This section looks for the biaxial strain in the (100) plane that gives ZnCdW2O8 (P2) a minimum direct gap of 2.98 eV, within 0.01 eV. All runs use PBEsol in VASP. Calculations are available only at -1.5, 0, +1.5 and +3 %.

The search starts at 0 %. The result is 2.94 eV.

The value so far is below the target. The direction of change is not yet known. A second run at -1.5 % gives 2.98 eV.

The target of 2.98 eV is reached within the tolerance. The search ends after two runs.